Among 11 crystals of space group C2 that contain phosphorus, one with an estimated Vickers hardness of 20.0 GPa is sought, within 0.1 GPa. The candidates are calculated one by one with GFN1-xTB in tblite. Each candidate has a known mean nearest-neighbour distance from previous calculations. The table shows these values.

| candidate | mean nearest-neighbour distance (Å) |
|---|---|
| Al2AsP | 2.3877 |
| AlGa3In2P6 | 2.4297 |
| In5As2P3 | 2.5902 |
| Al5As2P3 | 2.3883 |
| Ga3In2P5 | 2.4453 |
| AlGa3In6P10 | 2.4922 |
| Al3GaIn6P10 | 2.4893 |
| Al2Ga2SbAsP2 | 2.4158 |
| Al2Ga4As3P3 | 2.4204 |
| B5As2P3 | 1.9926 |
| AlGa2In2P5 | 2.4330 |

Among crystals of space group C2 that contain phosphorus, a larger mean nearest-neighbour distance usually goes with a lower estimated Vickers hardness. The search uses this to pick the next candidate. For Al3GaIn6P10, the first candidate, the estimated Vickers hardness is 4.4 GPa. This is too low. So a crystal with a smaller mean nearest-neighbour distance is next: B5As2P3, with 1.9926 Å. It gives 20.0 GPa. This matches the target of 20.0 GPa within the tolerance. The search ends with this crystal.